Which of 9 crystals that contain cadmium attains a minimum direct gap of 1.123 eV, within a tolerance of 0.070 eV? Candidates are calculated in turn, at the HSE06@PBE level in GPAW. The calculations start from structures that had been relaxed with PBEsol. The following table lists the known mean atomic mass of all candidates.

```
candidate      structure  mean atomic mass (u)
CdSe         zinc blende                    96
CsKCdSe2           P-4m2                    88
ZnCdSe2               Cm                    84
CdHgS2               R3m                    94
MgZn2CdS4           Amm2                    49
Zn3Cd2HgTe6         P3m1                   116
MgCdS2             P-4m2                    50
CaZnCd2O4           P3m1                    49
Cd3HgSeS3           P3m1                    89
```

The choice is guided by earlier results for crystals that contain cadmium, in which the minimum direct gap is mostly smaller where the mean atomic mass is higher. The first candidate is MgCdS2, whose minimum direct gap comes out at 3.113 eV. The value lies above the target, and Zn3Cd2HgTe6, whose mean atomic mass of 116 u is higher, is tried next. The result is 1.170 eV. This crystal therefore meets the requirement, and the search is complete.